The question here is at which pressure the mean nearest-neighbour distance of Al6CoCu4Ru (P2/m) reaches 2.478 Å, within 0.001 Å. We answer it with PW91 calculations in SIESTA. The available settings are limited to 0, 1.5, 3, 4.5 and 6 GPa.

Starting at 0 GPa, the result is 2.501 Å.

Our current value is too high, and pressure usually brings the atoms closer together. The search therefore moves to 1.5 GPa, which gives 2.495 Å.

A linear estimate from the last two runs points to about 5.8 GPa. The nearest setting we can use is 6 GPa, and it gives 2.478 Å.

The result is close enough to the target, so we are done after three runs.